**Selecting by maximum gap near the Fermi level among point defects in crystals that contain silicon**

My question here is which of 16 point defects in crystals that contain silicon reaches a maximum gap near the Fermi level of 2.02 eV, with a tolerance of 0.10 eV. I answered it by calculating candidates one after another with GFN1-xTB in tblite.

From earlier calculations, the distance to the site's neighbours of each candidate is already known. I list these values in the following table.

```
candidate,crystal structure,defect,mean distance to neighbours (Å)
Si5SnC6,Cm,"Al-doped, cell of 24 atoms",2.03
Si3SnC4,R3m,"In-doped, cell of 32 atoms",2.17
Si3Ge7,R3m,"Ga-doped, cell of 30 atoms",2.55
Si2GeC3,P3m1,"Ga-doped, cell of 24 atoms",2.10
SiGe,P3m1,"B-doped, cell of 24 atoms",2.22
Si7Ge,R3m,"As-doped, +1% biaxial strain in the (0001) plane, cell of 32 atoms",2.47
Si3N4,P6_3/m,12.5% C,1.89
Si3GeC4,P-43m,"Sb-doped, cell of 32 atoms",2.12
Si4GeC5,Cm,"N-doped, cell of 30 atoms",1.93
SiGe5,Imm2,"B-doped, +1% biaxial strain in the (001) plane, cell of 30 atoms",2.17
Si3Ge2,R3m,"As-doped, cell of 40 atoms",2.55
SiGe2,F222,"12.5% As, −1% biaxial strain in the (110) plane",2.45
SiN2,Pa-3,"Na-doped, cell of 48 atoms",2.12
Si2C3,I-4m2,"F-doped, cell of 50 atoms",2.16
Si5Ge3,Cm,"Bi-doped, cell of 32 atoms",2.69
SiGe5C6,P31m,"P-doped, cell of 36 atoms",2.29
```

My choice is guided by earlier results for point defects in crystals that contain silicon, in which those with a larger distance to the site's neighbours mostly show a smaller maximum gap near the Fermi level.

1. A first calculation, for As-doped Si7Ge, gives 0.20 eV.
2. As the value is too low, I went on to B-doped SiGe, whose distance to the site's neighbours of 2.22 Å is smaller. The calculation gives 0.21 eV.
3. This is too low, so I turned to a crystal with a smaller distance to the site's neighbours: N-doped Si4GeC5, whose distance to the site's neighbours is 1.93 Å. It gives 2.05 eV.

The search is over: this is the crystal that meets the target of 2.02 eV.